Finding the pressure that gives In5Sb2As2P (R3m) a specified volume per atom

This problem asks for the pressure that brings the volume per atom of In5Sb2As2P (R3m) to 31.44 Å³, within 0.07 Å³. Each run is a PBE calculation in Quantum ESPRESSO. The settings for which runs can be made are limited to 0, 0.5, 1 and 2 GPa. Values between or beyond these cannot be calculated.

Starting at 0 GPa, the calculation gives 31.57 Å³.
With the value too high, the choice of the next setting follows from physics: pressure lowers the volume per atom. The run at 0.5 GPa gives 31.22 Å³.
No available setting meets the target of 31.44 Å³. The neighbouring settings 0 GPa and 0.5 GPa bracket it, yet both results fall outside the tolerance. The nearest is 0 GPa, at 31.57 Å³, and linear interpolation between the two places the target at about 0.19 GPa.